Finding the pressure that gives Ti2GeSnO8 (P3) a desired effective electron mass

We want to find the pressure at which Ti2GeSnO8 (P3) has an effective electron mass of 1.48 mₑ, to within 0.03 mₑ, using PBEsol+U calculations in VASP. The crystal structures had been relaxed beforehand with r2SCAN. Calculations are available only at the following settings: 0, 1.5, 3 and 6 GPa.

At 0 GPa, the first run gives 1.70 mₑ. Starting at the limit of the range, the first run gave too high a value. The remaining settings all lie on one side of it. Of these, 1.5 GPa comes next. Its run gives 1.46 mₑ. That is close enough to the target of 1.48 mₑ, and the search stops.